The mean nearest-neighbour distance of Pb4TeSeS2 (Pm) is to be brought to 2.921 Å, within 0.001 Å, by adjusting the biaxial strain in the (100) plane. Each run is a rev-vdW-DF2 calculation in Quantum ESPRESSO 7.5. Runs can be performed only at 0, +0.75, +1.5 and +2.25 %.

The search begins at 0 %, which gives 2.942 Å. At the extreme setting used first, the value was too high. This leaves only the settings on one side to be tried. The run at +1.5 % gives 2.927 Å. A linear estimate from the last two results places the target near +2.10 %. The closest setting that can be used is +2.25 %, which yields 2.921 Å. The result meets the target within the tolerance, and the search stops here, after three runs.

Table of runs, in order of execution:

```
strain (%)  mean nearest-neighbour distance (Å)
0                                         2.942
1.5                                       2.927
2.25                                      2.921
```